For ScAlN2 (P3m1), the density depends on the pressure. Runs with PBE in VASP are used to find where it equals 3.423 g/cm³, within 0.009 g/cm³. Calculations can be run only at the settings 0, 3, 6 and 9 GPa.

At 0 GPa, the calculation yields 3.298 g/cm³. The current value is too low. Since pressure raises the density, the setting should move accordingly. The next run uses 3 GPa. Its value is 3.360 g/cm³.

The last two runs define a straight line. It meets the target at roughly 6.0 GPa, so the next run is at 6 GPa. The value is 3.420 g/cm³. The tolerance is satisfied. The search therefore ends.